At which thickness of a film with (11-20) faces does the mean nearest-neighbour distance of Si3Ge2SnC2 (P3m1) reach 2.031 Å, within 0.003 Å? Calculations with PET-OMat-S in UPET answer this. Values are available at 3.6, 5.5, 7.3 and 9.1 Å. Other settings have no entries.

The search begins at 3.6 Å, with a result of 1.974 Å. The first run used a setting at one end of the range. Its result was too low. Only settings on one side are left. The next run uses 5.5 Å and gives 2.025 Å. The direction is right, but the step was too small. A run at 7.3 Å gives 2.026 Å. This is closer, but not close enough. We go further, to 9.1 Å. The result is 2.033 Å. This matches the target of 2.031 Å within the tolerance. The search stops after four runs.

All runs from this search are listed below in the order they were made.

| thickness (Å) | mean nearest-neighbour distance (Å) |
|---|---|
| 3.6 | 1.974 |
| 5.5 | 2.025 |
| 7.3 | 2.026 |
| 9.1 | 2.033 |